Which of 11 crystals of two elements has a density of 3.56 g/cm³, within 0.40 g/cm³? The density is calculated with MACE-MPA-0 in MACE, one candidate at a time.

The mean atomic mass of each candidate is already known:

```
candidate  structure  mean atomic mass (u)
NiPd       NiAs type                  82.6
RbI        rock salt                 106.2
Ta4C3            R3m                 108.5
Ti2Cu         I4/mmm                  53.1
Hf3Ta           Pmm2                 179.1
NbO2            Pbca                  41.6
Al4Ni           I4/m                  33.3
AlC         P6_3/mmc                  19.5
TaNb2         I4/mmm                 122.3
NiCu7           Cmmm                  62.9
KCl        rock salt                  37.3
```

In earlier results for crystals of two elements, mean atomic mass and density mostly rise together. A candidate with a higher mean atomic mass is therefore expected to have a higher density.

1. The first candidate is NiPd, with a density of 10.24 g/cm³.
2. The result exceeds the target, so a crystal with a lower mean atomic mass follows. AlC, with 19.5 u, gives 2.87 g/cm³.
3. Linear estimate: a mean atomic mass of about 25.4 u. Nearest remaining candidate: Al4Ni, at 33.3 u. Result: 3.82 g/cm³.

This crystal meets the target of 3.56 g/cm³, and the search ends after three runs.